## A chosen maximum zone-centre phonon frequency without LO shift for PaIr3 (Cu3Au type), reached by varying the biaxial strain in the (001) plane

The question is at what biaxial strain in the (001) plane the maximum zone-centre phonon frequency without LO shift of PaIr3 (Cu3Au type) equals 167 cm⁻¹, give or take 1 cm⁻¹. Each run is an r2SCAN calculation in the unnamed code. The available settings are -2.4, -1.2, 0, +1.2 and +2.4 %, and no others.

The first run, at −1.2 %, gives 175 cm⁻¹. That is too high. One run alone does not tell which way to go, so the next is at 0 %. It gives 166 cm⁻¹. This meets the target, and we stop. If exactly 167 cm⁻¹ is wanted, interpolation between runs points to about −0.13 %.